Searching among crystals of space group P1 for a given longitudinal speed of sound

The task was to find which of 15 crystals of space group P1 had a longitudinal speed of sound of 3.3 km/s, within 0.2 km/s. The longitudinal speed of sound was calculated with MACE-MPA-0 in MACE for one candidate at a time.

From earlier calculations, the volume per atom of every candidate was already known. These values are listed below.

```
candidate      volume per atom (Å³)
Cu2HgGeS4                      20.8
NaLiLa2Hf4O12                  13.3
Al3Pd2Pt2Ge                    14.8
MgZnCd2O4                      14.5
Al5Ga3C2O8                     13.1
PdPt3Te7Se                     24.5
Al2Ga4As3P3                    22.2
Na2Li2B2O5                     10.7
Y2Sc2InN5                      13.1
MgHf2CdFe4Re4                  15.6
Mg3ZnSi4N8                     10.8
Hf2Sn2SeS7                     21.1
Rb3KSn2I12                     46.0
CdSiGeSnO7                     12.9
SiGeS3O                        22.4
```

For crystals of space group P1, earlier results had shown that a larger volume per atom mostly went with a lower longitudinal speed of sound. The next candidate was chosen with this in mind. I started with Al3Pd2Pt2Ge, which gave 4.6 km/s. The value was too high. The next candidate therefore had a larger volume per atom: Cu2HgGeS4, with 20.8 Å³, which gave 3.4 km/s. The result was within the tolerance, so this crystal was the one looked for.